# Finding the pressure at which MgSn5O6 (P4mm) attains a chosen mean nearest-neighbour distance

This section concerns the pressure needed for the mean nearest-neighbour distance of MgSn5O6 (P4mm) to reach 2.1403 Å, within a tolerance of 0.0020 Å. I ran PET-MAD-S 1.6+D3(BJ) calculations in UPET at successive settings. Calculations can be carried out only at the following settings: 0, 2, 4, 6 and 8 GPa.

I started the search at 0 GPa, which gave 2.1533 Å. It is known that pressure usually brings the atoms closer together. As my value so far was too high, I moved to 2 GPa, where the calculation gave 2.1411 Å. The result agrees with the target within the tolerance, and the search was complete after two runs.